The aim was to find the pressure that brings the density of ZnHgSeS (R3m) to 6.68 g/cm³, within a tolerance of 0.02 g/cm³, on the basis of PBE calculations carried out in GPAW. Runs can be carried out only at 0, 1, 2 and 4 GPa, with no intermediate settings.

At 0 GPa, the initial run returns 6.24 g/cm³. So far the value is too low. It is known that pressure raises the density, and the search therefore continues with 2 GPa, for which we obtain 6.46 g/cm³. A straight line through the last two runs reaches the target at about 4.0 GPa. The nearest available setting is 4 GPa, which gives 6.67 g/cm³. This agrees with the target of 6.68 g/cm³ within the tolerance, and the search therefore ends here.